Target: an in-plane stress of −16.41 GPa for Os (hcp), within 1.00 GPa. The setting varied is biaxial strain in the (0001) plane, and each run uses optB86b-vdW in VASP. Only the following settings can be calculated: -1.6, -0.8, +0.8 and +1.6 %.

First run: −7.63 GPa at −0.8 %.

−1.6 % is chosen next because the value is too high and more stretching needs more tensile stress. It gives −16.06 GPa.

The result is close enough to the target, and no further runs are needed.